## SnO2 (rutile): finding the share of Sn replaced by W that gives the wanted mean nearest-neighbour distance

We want the mean nearest-neighbour distance of SnO2 (rutile) to be 2.0042 Å, give or take 0.0030 Å. The setting we change is the share of Sn replaced by W. Each run is an r2SCAN calculation in the unnamed code. Pick from 0, 25, 50, 75 and 100 %. Those are the only settings we can run.

At 25 %, the first run gives 2.0208 Å.

The result is too high. To see which way to go, we need a second run. At 50 % we get 2.0051 Å.

That is within the tolerance, so the search stops here.